At what share of Mg replaced by Zn is the Debye temperature of MgO (rock salt) equal to 939.06 K, within 20.00 K? PET-OMAD-S calculations in UPET 0.3.1 give the answer. Calculations can be done at 0, 25, 50, 75 and 100 % and at no other setting.

At 100 % the result is 500.21 K.

Starting at the extreme setting left a value that is too low. Every remaining setting lies on one side. The next run uses 50 % and gives 678.96 K.

The step helped but not enough. Going further, to 0 %, gives 928.40 K.

This is within the tolerance of the target, so the search ends.